At which pressure does the lattice parameter b of TaNbN2 (Cm) reach 3.084 Å, to within 0.003 Å? We answer this with PBEsol calculations in SIESTA 5.4.2. Keep in mind that runs can be done only at 0, 3, 6 and 12 GPa.

We start at 0 GPa and obtain 3.146 Å.
Because pressure usually shortens the lattice parameters, a value that is too high calls for 3 GPa next. This run gives 3.129 Å.
From the last two runs, a linear estimate places the target at about 10.9 GPa. At 12 GPa, the nearest available setting, we obtain 3.082 Å.
The result lies within the tolerance, and the search is done after three runs.